## The effective hole mass of crystals that contain gallium: a screening for a target value

The question is which of 11 crystals that contain gallium has an effective hole mass of 2.0 mₑ, to within 0.1 mₑ. Candidates are calculated one after the other with LDA in GPAW. The crystal structures were relaxed beforehand with r2SCAN. The table below lists the band gap for each candidate. These values come from earlier calculations.

| candidate | structure | band gap (eV) |
|---|---|---|
| Al4Ga2AsP5 | Cm | 1.360 |
| GaBiO3 | I4/mcm | 1.262 |
| ScAlGa2O6 | R3 | 3.613 |
| Ga4As3P | Amm2 | 0.576 |
| LuAlGa2O6 | R3 | 3.140 |
| LuAlGa2Se6 | R3 | 0.358 |
| Ga6AsP5 | C222 | 1.381 |
| LuAlGa2S6 | R3 | 1.078 |
| Al5GaAs6 | Pmm2 | 1.337 |
| Ga2TeS2 | I4_1md | 1.958 |
| GaB5As6 | Pmm2 | 0.307 |

The choice among candidates rests on a trend seen earlier for crystals that contain gallium. There, a larger effective hole mass mostly accompanies a larger band gap.

For the first candidate, LuAlGa2S6, the effective hole mass is 0.9 mₑ.

The value falls short of the target, so the search moves to a larger band gap. The next candidate, Ga2TeS2, has 1.958 eV. It yields 1.5 mₑ.

Since the result is too low, a candidate with a larger band gap is chosen. LuAlGa2O6 has a band gap of 3.140 eV and gives 2.0 mₑ.

This crystal is therefore the one sought, and the search ends.